We have 10 crystals that contain caesium. We want one with an effective electron mass of 0.08 mₑ, give or take 0.01 mₑ. Each candidate is calculated in turn, using r2SCAN+D3(BJ) in GPAW 26.7.0. Before we start, here is the minimum direct gap of each candidate, taken from earlier calculations.

```
candidate	minimum direct gap (eV)
Cs2SnF6 (Fm-3m)	6.9
Cs2CdCl2F2 (P4/mmm)	4.5
CsBe2BO3F2 (R32)	6.9
CsNaF2 (P4/mmm)	4.9
CsPbI2Br (P4/mmm)	1.6
CsGeI2Br (P4/mmm)	0.5
CsPbBr3 (cubic perovskite)	1.9
CsPbCl3 (cubic perovskite)	2.3
Cs2S (rutile)	1.5
CsRbH2 (R-3m)	2.9
```

We can use a trend seen in crystals that contain caesium. Those with a larger minimum direct gap mostly have a larger effective electron mass.

Our first calculation is for CsNaF2. It gives 0.53 mₑ.

Above the target, so the next candidate should have a smaller minimum direct gap. CsGeI2Br, at 0.5 eV, gives 0.08 mₑ.

That is our crystal. In total we made two runs.